### Search over the share of Sb replaced by P for a target mean nearest-neighbour distance of GaSb (zinc blende)

The question addressed here was at which share of Sb replaced by P the mean nearest-neighbour distance of GaSb (zinc blende) would equal 2.50 Å to within 0.01 Å. It was answered with PBE calculations in GPAW 26.7.0. The grid of settings comprised 0, 25, 50, 75 and 100 % only.

The first run, at 0 %, gave 2.69 Å. Since the result from the extreme setting used first was too high, all remaining candidates lay on one side of it. The run with 25 % followed and yielded 2.55 Å.

The change was in the right direction but insufficient. Continuing to 75 % gave 2.46 Å. A straight line through the last two runs reached the target at about 53 %. The nearest available setting was 50 %, which gave 2.50 Å. With 2.50 Å at 50 %, the target was reached after four runs.